Which of 10 crystals of space group I-42m has a minimum direct gap of 3.14 eV, within 0.10 eV? We calculate the minimum direct gap one candidate at a time with PBE in GPAW 26.7.0.

Earlier calculations give the mean nearest-neighbour distance for every candidate, as the following table shows.

| candidate | mean nearest-neighbour distance (Å) |
|---|---|
| Rb3NbTe4 | 3.0055 |
| K3PS4 | 2.4799 |
| NaScHf2O6 | 2.1527 |
| Cu2HgI4 | 2.6836 |
| Zr2HfTiO8 | 1.9868 |
| SrZr2PbO6 | 2.2121 |
| BaSrZr2O6 | 2.2342 |
| Mn2InAgTe4 | 2.7350 |
| KTaAg2S4 | 2.4788 |
| Na3NbO8 | 1.7643 |

The choice of candidates follows earlier results for crystals of space group I-42m, in which those with a larger mean nearest-neighbour distance mostly show a smaller minimum direct gap. For Zr2HfTiO8, the first candidate, we get 3.56 eV. Too high, so we pick NaScHf2O6, with a larger mean nearest-neighbour distance of 2.1527 Å, and get 3.17 eV. That makes this crystal the one we want, and we stop here.